Among 14 crystals that contain antimony I want to find one with a minimum direct gap of 1.20 eV, within 0.04 eV. The minimum direct gap is computed with rev-vdW-DF2 in VASP for one candidate after another.

From earlier calculations I already know the formation energy of each candidate:

| candidate | structure | formation energy (eV/atom) |
|---|---|---|
| Sb4Te4SeS | Cm | -0.169 |
| TaSn2SbO6 | Pmm2 | -1.811 |
| ScGe2SbSe5 | P3m1 | -0.652 |
| BiSbTe2Se | Cm | -0.215 |
| Mg2SiSnSb4 | I-4 | -0.074 |
| Bi3SbTeSe3S2 | Cm | -0.366 |
| BiSbTeSe2 | R3m | -0.247 |
| Sb2S3 | C2/m | -0.349 |
| Sb2Te2Se | R3m | -0.164 |
| VSn2SbO6 | Amm2 | -1.705 |
| PbSb2Te4 | R-3m | -0.198 |
| CuSn2SbF8 | P4mm | -2.033 |
| GeBiSbTe4 | Pm | -0.141 |
| B2SbN3 | C2/m | -0.432 |

Earlier results tell me that, for crystals that contain antimony, the minimum direct gap mostly goes down when the formation energy goes up. This guides which candidate I try next. To begin, I calculate CuSn2SbF8 and obtain a minimum direct gap of 1.67 eV. Too high, then. I move to VSn2SbO6, whose formation energy is higher at -1.705 eV/atom, and get 1.22 eV. This is close enough to the target of 1.20 eV, so I stop here with this crystal after two runs.